Search over pressure for a target change in volume per atom of TiO2 (P2_1/c)

Using PET-MAD-S 1.6 in UPET, I searched for the pressure at which TiO2 (P2_1/c) has a change in volume per atom of -2.8 %, within 0.3 %. Only the settings 4, 8, 12 and 16 GPa are open to calculation here.

I started at 8 GPa, which gives -5.0 %. Since the result is too low and one run cannot show the direction, I ran a second calculation at 12 GPa. The result is -7.6 %. A straight line through the two latest runs points to about 4.6 GPa. The nearest available setting is 4 GPa, where I obtained -2.9 %. That result lies close enough to the target of -2.8 %, and the search stops after three runs.